Which crystal to pick among crystals that contain antimony for a target minimum direct gap

We looked for a crystal among 9 crystals that contain antimony whose minimum direct gap is 0.83 eV, within 0.06 eV, calculating one candidate at a time using LDA in Quantum ESPRESSO. The geometries used here come from an earlier relaxation with PBE, not with the method that produced the tabulated values. The candidates are listed below together with their mean atomic mass, which was already available.

```
candidate   structure  mean atomic mass (u)
InSbTeS2         Imm2                  85.7
Na4TaSbAs4       I222                  69.4
TaAg2SbO6         R-3                  61.4
K2TaSbO6        Fm-3m                  47.7
AlSb         wurtzite                  74.4
LaSbO3         P2_1/m                  61.7
B6Sb             R-3m                  26.7
Li4NbSbO6          C2                  28.2
LiSbF4           R-3m                  34.1
```

Earlier results for crystals that contain antimony show that those with a higher mean atomic mass mostly have a smaller minimum direct gap. This guides the choice of the next candidate. The search begins with InSbTeS2, which gives 0.23 eV. The value falls short, which points to a crystal with a lower mean atomic mass. Next is AlSb (74.4 u), giving 0.85 eV. The search is finished: this is the crystal that was sought, found after two runs.